# Search among crystals of space group P3m1 for a target longitudinal speed of sound

Which of 11 crystals of space group P3m1 has a longitudinal speed of sound of 2.83 km/s, within 0.09 km/s? To answer this, we calculated the longitudinal speed of sound of the candidates one at a time, with PBE+D3 in CP2K.

The table below lists the mean nearest-neighbour distance of the candidates, taken from calculations carried out earlier.

| candidate | mean nearest-neighbour distance (Å) |
|---|---|
| Hg3TeSeS | 2.641 |
| Al3SbAsP | 2.461 |
| Ag2PbAsI | 2.764 |
| AlInAsP | 2.488 |
| AlTlAsP | 2.507 |
| LuBiO3 | 2.303 |
| Cd2TeS | 2.627 |
| Cd3TeSeS | 2.625 |
| Cd2Hg2SeS3 | 2.571 |
| AlIn3SbAs3 | 2.647 |
| AlIn2AsP2 | 2.488 |

Among crystals of space group P3m1, a larger mean nearest-neighbour distance has generally gone together with a lower longitudinal speed of sound in earlier results, so the search was steered accordingly. We began with Cd3TeSeS and obtained a longitudinal speed of sound of 3.46 km/s. With the value above the target, we moved to Hg3TeSeS, whose mean nearest-neighbour distance of 2.641 Å is larger, and found 2.79 km/s. The search therefore stopped with this crystal as the one being looked for.